# Matching a required ionisation energy within a set of sheets that contain platinum

Among 10 sheets that contain platinum, a crystal with an ionisation energy of 6.610 eV (tolerance 0.070 eV) was sought. Each candidate was calculated in turn with HSE06@PBE in GPAW 26.7.0. The structures were not relaxed in these runs. They had been relaxed earlier with PBE+D3(BJ). Values of band gap for all candidates, taken from previous calculations, were as follows.

| candidate | form | band gap (eV) |
|---|---|---|
| HfPtSe4 | single layer | 1.21 |
| PtS2 | turned 180°, S over S | 2.14 |
| PtSnS4 | 3 layers | 1.86 |
| PtSe2 | single layer | 1.82 |
| HfPt2Se6 | single layer | 1.23 |
| PdPtCl4 | 2 layers | 2.44 |
| PtO2 | turned 180°, O over O | 3.05 |
| HfPtS4 | 3 layers | 1.50 |
| Hf4PtSe2S8 | single layer | 1.61 |
| PtTe2 | single layer | 0.97 |

For sheets that contain platinum, earlier results indicated that the ionisation energy was mostly higher where the band gap was larger. The search made use of this. The initial candidate, HfPtS4, yielded an ionisation energy of 6.447 eV. To bring the value up, a larger band gap was needed. Hf4PtSe2S8, at 1.61 eV, was calculated and returned 6.320 eV. For Hf4PtSe2S8, the value went the wrong way despite the band gap. Other factors evidently played a part, and the search went on. With the result too low, the search moved to a larger band gap: PtSnS4 (1.86 eV), which gave 6.533 eV. Since the value fell short of the target, PtS2 was chosen for its larger band gap of 2.14 eV. The result was 6.615 eV. This crystal fulfilled the target, 6.610 eV, and the search ended after four runs.